Identification of a crystal with a target density among crystals of space group Amm2

Among 10 crystals of space group Amm2, the one with a density of 8.1 g/cm³, within 0.3 g/cm³, was sought. The density was calculated for one candidate at a time at the MACE-MPA-0 level with MACE 0.3.16.

Values of the mean atomic mass, available for all candidates beforehand, are collected below.

| candidate | mean atomic mass (u) |
|---|---|
| LaHfCoAu | 143.33 |
| ScNbGe2O6 | 37.91 |
| HfTiGe2O6 | 46.76 |
| Sc3Ta3Al2N2 | 75.97 |
| K4BiPO5 | 43.30 |
| La2CoPdSi4 | 69.44 |
| Mn2Fe3Ni3Pt4 | 102.82 |
| ScBi3Se2O4 | 89.38 |
| ZnCd5O6 | 60.29 |
| ScNbPb2O6 | 64.83 |

Candidates were selected with the help of earlier results for crystals of space group Amm2, which show that a higher mean atomic mass mostly coincides with a higher density.

For ScNbPb2O6, the first candidate, the density was calculated as 7.4 g/cm³.

A crystal with a higher mean atomic mass was required, since the result was too low. For La2CoPdSi4, with 69.44 u, the calculation yielded 6.1 g/cm³.

The value for La2CoPdSi4 runs against the assumed trend and lies further from the target, which shows that more than the mean atomic mass is involved. Further candidates were considered. A crystal with a higher mean atomic mass was required, since the result was too low. For ScBi3Se2O4, with 89.38 u, the calculation yielded 8.1 g/cm³.

Since this result lies within the tolerance, the search was concluded with this crystal.